Crystals that contain phosphorus: identification of a crystal with a target basal-plane lattice thermal conductivity at 300 K

Target: a basal-plane lattice thermal conductivity at 300 K of 14.5 W/(m K), within 1.0 W/(m K). Candidates: 9 crystals that contain phosphorus. Method: r2SCAN in the unnamed plane-wave code, one candidate per run.

The following table lists the candidates with their mean atomic masses, which are known beforehand.

<table>
<tr><th>candidate</th><th>structure</th><th>mean atomic mass (u)</th></tr>
<tr><td>In4SbAs2P</td><td>R3m</td><td>95</td></tr>
<tr><td>Ga3AsP2</td><td>P-4m2</td><td>58</td></tr>
<tr><td>Al3In2As2P3</td><td>R3m</td><td>55</td></tr>
<tr><td>AlIn5As3P3</td><td>P3m1</td><td>77</td></tr>
<tr><td>Al5GaP6</td><td>P3m1</td><td>33</td></tr>
<tr><td>In5Sb3P2</td><td>R3m</td><td>100</td></tr>
<tr><td>In6As5P</td><td>P3m1</td><td>91</td></tr>
<tr><td>Ga5Sb3P2</td><td>R3m</td><td>78</td></tr>
<tr><td>CdGeP2</td><td>I-42d</td><td>62</td></tr>
</table>

Among crystals that contain phosphorus, a higher mean atomic mass has mostly been found together with a lower basal-plane lattice thermal conductivity at 300 K in earlier results. This trend is used to select candidates. Starting with Ga5Sb3P2, the result is 19.9 W/(m K). Above target. Next is In6As5P, with a higher mean atomic mass (91 u). Result: 25.4 W/(m K). The result for In6As5P does not follow the trend in mean atomic mass. The search is continued with this in mind. Since the value is above the target, In5Sb3P2 is chosen next for its higher mean atomic mass of 100 u. It yields 10.8 W/(m K). The linear estimate is a mean atomic mass of about 98 u. Among the candidates not yet calculated, In4SbAs2P is closest with 95 u. It gives 14.1 W/(m K). This crystal is the one sought, and the search ends.